**Locating the biaxial strain in the (001) plane at which InHO2 (Pmn2_1) attains a required maximum zone-centre phonon frequency without LO shift**

To identify the biaxial strain in the (001) plane giving a maximum zone-centre phonon frequency without LO shift of 2078.1 cm⁻¹ (tolerance 20.0 cm⁻¹) for InHO2 (Pmn2_1), we performed PBE calculations in VASP at several settings. Runs are available at -3.6, -2.4, -1.2 and 0 % and at no other settings.

A calculation at -2.4 % gives a value of 2189.1 cm⁻¹. The value exceeds the target. To establish the direction of change, we ran a second calculation at 0 %, which yields 2416.5 cm⁻¹. A linear estimate based on the last two points places the target near -3.6 %. We therefore ran at -3.6 %, the closest setting available, and obtained 2084.3 cm⁻¹. With the target of 2078.1 cm⁻¹ now matched within the tolerance, the search ends after three runs.